The aim was to find the pressure at which the lattice parameter c of Pd2Ge (P6_3/mmc) reached 5.424 Å, within 0.007 Å. This was determined by calculations with PBEsol in VASP. Runs were possible only at the following settings: 0, 2.5, 5, 7.5 and 10 GPa.

A first calculation was carried out at 0 GPa and gave 5.555 Å. The current value was too high, and because pressure usually shortens the lattice parameters, the search turned to the side this implied. At 2.5 GPa the result was 5.515 Å. The last two results, joined by a straight line, pointed to roughly 8.2 GPa. Since 7.5 GPa was the nearest available setting, the run was made there, giving 5.448 Å. A linear estimate from the last two runs placed the target near 9.3 GPa. The run was made at the closest available setting, 10 GPa, and gave 5.420 Å. This met the target of 5.424 Å within the tolerance, and no further runs were made.